# Adjusting the biaxial strain in the (001) plane to reach a target strain normal to the plane in AlIn7N8 (Pm)

A value of the biaxial strain in the (001) plane is looked for at which the strain normal to the plane of AlIn7N8 (Pm) lies within 0.070 % of 0.778 %. The calculations are done in VASP 6.6.1 with r2SCAN. Runs are restricted to a fixed set of settings, namely -1, -0.5, +0.5 and +1 %.

A value of −0.743 % is found in the first run, which is made at +1 %. The result obtained so far is too low. This can be corrected by using the fact that a crystal that is stretched in a plane usually gets thinner across it. On that basis −0.5 % is chosen, giving 0.378 %. A linear estimate from the last two runs puts the target at about −1.04 %. Since the nearest setting that can be used is −1 %, the next run is made there. It gives 0.744 %. The difference from the target, 0.778 %, is now within the tolerance, so the search can be ended.